To find where the volume per atom of NiCu2Ag3Sn2 (Pmm2) comes to 16.125 Å³, within 0.008 Å³, we vary the biaxial strain in the (001) plane and calculate each setting with r2SCAN in GPAW. We can compute the crystal only at -2.25, -1.5, -0.75 and 0 %.

The search opens at 0 % with a result of 16.283 Å³. So far the result is too high, and physics points the way: stretching a crystal usually gives it more volume. The search therefore tries -1.5 % and obtains 16.158 Å³. We continue in the same direction to -2.25 % and obtain 16.121 Å³. The value falls inside the tolerance around the target, which ends the search after three runs.